# Biaxial strain in the (100) plane as a route to a target mean nearest-neighbour distance in In4As3P (Cmm2)

Calculations with PBE in VASP are used to find at which biaxial strain in the (100) plane the mean nearest-neighbour distance of In4As3P (Cmm2) comes to 2.644 Å, within 0.002 Å. Runs could be performed at 0, +1.2, +2.4 and +3.6 % and at no other settings.

At 0 %, the first run yields 2.632 Å.

The value so far was too low. Since stretching a crystal usually moves its atoms apart, the next run moved to +1.2 %, which gave 2.643 Å.

That result is within the tolerance, and no further runs were needed.